Aim: the biaxial strain in its plane that brings the ionisation energy of MoO3 (single layer) to 8.121 eV, within 0.010 eV. Method: WC in SIESTA. The protocol allows runs at -2, -1, 0, +1 and +2 % and at no other settings.

My first calculation is at +2 %, with a result of 8.296 eV. The first run, at the extreme end of the available settings, gave a result that was too high, so only the settings on one side of it remain. I continue with 0 %, which gives 8.179 eV. I estimate the target at about -1.0 % with a straight line through the previous two runs. Running at -1 %, the nearest setting, I obtain 8.118 eV. With this the target is met, and I close the search after three runs.